ZnSn7O8 (Pmm2): biaxial strain in the (001) plane required for a given volume per atom

For ZnSn7O8 (Pmm2), the volume per atom is to be brought to 17.24 Å³, within 0.02 Å³, by choice of biaxial strain in the (001) plane. Each run is a calculation with PBE+D3(BJ) in VASP. Admissible settings: -1.5, -1, -0.5 and 0 %. No intermediate values can be computed.

Starting at 0 % gives 17.44 Å³.

The last result is too high, and stretching a crystal usually gives it more volume. Accordingly, -0.5 % is tried next. It yields 17.32 Å³.

The linear estimate from the last two runs is about -0.83 %. The next run is at the nearest setting, -1 %, and gives 17.20 Å³.

The search ends without a match. The neighbouring settings -1 % and -0.5 % give results on either side of 17.24 Å³, and both lie outside the tolerance. The nearer of the two is -1 % (17.20 Å³). Linear interpolation places the target at about -0.83 %.